## Matching a target band gap within crystals that contain yttrium

Question: which of 12 crystals that contain yttrium reaches a band gap of 2.8 eV, within 0.2 eV? I compute candidates one by one using r2SCAN in GPAW. Earlier calculations supply the following formation energies for the candidates.

```
candidate           formation energy (eV/atom)
YV6Sn6 (P6/mmm)                          −0.27
YAlAs2 (P3m1)                            −0.83
Y2TaNbO8 (Immm)                          −3.37
YAlIn2N4 (P1)                            −0.81
YGe3H3O6 (R3m)                           −1.47
YScAl2N4 (Cm)                            −1.52
YMgTl (P-62m)                            −0.48
LuYS3 (R32)                              −2.39
Y2Si2O7 (P2_1/c)                         −3.47
Y2O3 (R-3c)                              −3.85
CsRbNaYCl6 (F-43m)                       −2.46
YCu2Pb (Heusler)                         −0.24
```

Within crystals that contain yttrium, earlier results link a higher formation energy to a smaller band gap in most cases. I let this steer the search. Starting with YScAl2N4, I obtain 1.5 eV. The result is below the target. Next is LuYS3, whose formation energy is lower at −2.39 eV/atom. It gives 2.9 eV. That puts it within the tolerance of the target, so this is the crystal sought, found after two runs.